### Finding the biaxial strain in the (100) plane at which TaNbO5 (P2/m) reaches a given in-plane stress

Our task is to locate the biaxial strain in the (100) plane that brings the in-plane stress of TaNbO5 (P2/m) to 1.29 GPa, within 0.30 GPa, by means of SevenNet-0 calculations in SevenNet. The search is restricted to the settings at which runs can be performed, namely -1, -0.5, +0.5 and +1 %.

The calculation at −0.5 %, our starting point, gives −1.39 GPa. As the value found so far is too low and more stretching needs more tensile stress, the search continues with +0.5 %. The result at this setting is 1.37 GPa. The result is within the tolerance, so the target of 1.29 GPa is met and no further runs are needed. For reference, interpolation between the runs gives about +0.471 % as the setting for exactly 1.29 GPa.